I want to find the biaxial strain in the (001) plane at which AlInP2 (P-4m2) has a density of 3.66 g/cm³, to within 0.01 g/cm³. The runs use PET-MAD-S 1.6 in UPET 0.3.1. The setup allows runs at -0.8, 0, +0.8 and +1.6 %, with no settings in between or beyond these.

First run: at -0.8 %, the value is 3.71 g/cm³. So far the result is too high. It is known that stretching a crystal usually lowers its density. That points to +0.8 % as the next setting, and it gives 3.66 g/cm³. With this result inside the tolerance, the search is complete after two runs.